Crystals that contain antimony: a search on Debye temperature

Question: which of 9 crystals that contain antimony has a Debye temperature of 206 K, within 2 K? We calculate the Debye temperature one candidate at a time, using PET-MAD-S 1.6 in UPET.

The mean nearest-neighbour distance of every candidate is already known from earlier calculations. Here they are.

```
candidate             mean nearest-neighbour distance (Å)
Al2In6Sb2As5P (Imm2)                                 2.55
AlIn5SbAs3N2 (P1)                                    2.29
NaCu2SbS4 (I-42m)                                    2.38
InBSb2 (P3m1)                                        2.43
Cu3AgSb4S8 (Pm)                                      2.36
AlIn3SbAs3 (P3m1)                                    2.62
GaIn4Sb5 (Cm)                                        2.76
Pd4Sb4Te3Se (R3)                                     2.70
AlIn3SbP3 (Amm2)                                     2.50
```

Among crystals that contain antimony, a larger mean nearest-neighbour distance mostly goes with a lower Debye temperature. This comes from earlier results. It helps us pick the next candidate.

1. We start with AlIn5SbAs3N2. The result is 270 K.
2. Too high. We move to a larger mean nearest-neighbour distance and try GaIn4Sb5 (2.76 Å). The result is 206 K.

This crystal matches the target within the tolerance. The search is done.